# The lattice parameter c of Li2BiSbS4 (Pmma) as a function of the pressure

The question here is at which pressure the lattice parameter c of Li2BiSbS4 (Pmma) comes to 11.160 Å, to within 0.007 Å. Calculations with PBE in VASP 6.6.1 are used to find it. Calculations can be run only at the settings 0, 0.5, 1 and 1.5 GPa.

Our starting point is 0 GPa. There the result is 11.220 Å. We know that pressure usually shortens the lattice parameters. With the current value too high, this points to 0.5 GPa as the next setting, and the run there gives 11.180 Å. That step helped, though not enough, so we continue to 1.5 GPa. The result there is 11.113 Å. By a linear estimate through the last two runs, the target lies near 0.80 GPa. The run at 1 GPa, the nearest available setting, gives 11.146 Å. No available setting meets the target of 11.160 Å. It lies between the results for the neighbouring settings 0.5 GPa and 1 GPa, yet both miss it by more than the tolerance. The best we can offer is 1 GPa, which gives 11.146 Å, and a linear interpolation puts the target at roughly 0.79 GPa.

Let us collect the runs from this section in one table, keeping the order in which they were done.

```
pressure (GPa)	c (Å)
0	11.220
0.5	11.180
1.5	11.113
1	11.146
```